Search among crystals that contain selenium for a target maximum zone-centre phonon frequency without LO shift

Target: maximum zone-centre phonon frequency without LO shift of 193.72 cm⁻¹ (tolerance 6.00 cm⁻¹). Candidates: 14 crystals that contain selenium. Method: LDA, SIESTA 5.4.2, one candidate per run. Known values of mean atomic mass for all candidates:

```
candidate,structure,mean atomic mass (u)
MgCdSe2,P3m1,73.7
MgHgTeSe,R3m,107.9
MgSnSeC,R3m,58.5
SnSe2,Fd-3m,92.2
In2SeS,C2/m,85.2
In2SeS,P-6m2,85.2
InAuSe2,P-4m2,117.4
Cu2TeSe,P-6m2,83.4
Ca3SnSe,Pm-3m,63.6
HfSeS,P3m1,96.5
NaTaSe3,R3c,88.2
Pb2SeS,P4/nmm,131.4
In2SeS,P-3m1,85.2
Zr2SeS3,P3m1,59.6
```

In earlier results for crystals that contain selenium, mean atomic mass and maximum zone-centre phonon frequency without LO shift mostly move in opposite directions: a higher mean atomic mass means a lower maximum zone-centre phonon frequency without LO shift. This informs which candidate is tried.

The search starts with HfSeS, which gives 311.32 cm⁻¹. This is too high, so a crystal with a higher mean atomic mass is next: InAuSe2, with 117.4 u. It gives 201.21 cm⁻¹. Above target. A candidate with a higher mean atomic mass is taken: Pb2SeS, mean atomic mass = 131.4 u, giving 190.23 cm⁻¹. This crystal is the one that was looked for.